Target formation energy among crystals that contain gallium

This page records a search among 12 crystals that contain gallium for a formation energy of -0.234 eV/atom, within 0.030 eV/atom. Each candidate is calculated in turn with PBE in VASP 6.6.1. From earlier calculations, the following values of mean nearest-neighbour distance are available for the candidates:

| candidate | structure | mean nearest-neighbour distance (Å) |
|---|---|---|
| Ga3In | P6_3/mmc | 3.00 |
| AlGa3Sb2As2 | P1 | 2.54 |
| AlGaSbP | Pmm2 | 2.49 |
| Ga2CoAg | Amm2 | 2.49 |
| LiGa | Fd-3m | 2.71 |
| GaIn4As3P2 | R3m | 2.56 |
| Al2GaInSb4 | Pmm2 | 2.71 |
| Al2Ga2AsP3 | R3m | 2.39 |
| Al2GaF9 | P4/mmm | 1.84 |
| Ga8SbP7 | Cm | 2.39 |
| Ga3Ir4Si | Im-3m | 2.64 |
| Al3Ga3PN5 | P3m1 | 1.98 |

The candidates were chosen with the help of a trend seen in earlier results for crystals that contain gallium: where the mean nearest-neighbour distance is larger, the formation energy is mostly higher as well.

The search is started with AlGaSbP. Its formation energy is found to be -0.269 eV/atom.

Too low a value is found, so the search moves to a larger mean nearest-neighbour distance. For AlGa3Sb2As2, with 2.54 Å, -0.234 eV/atom is obtained.

This crystal is therefore the one that was sought, and the search ends after two runs.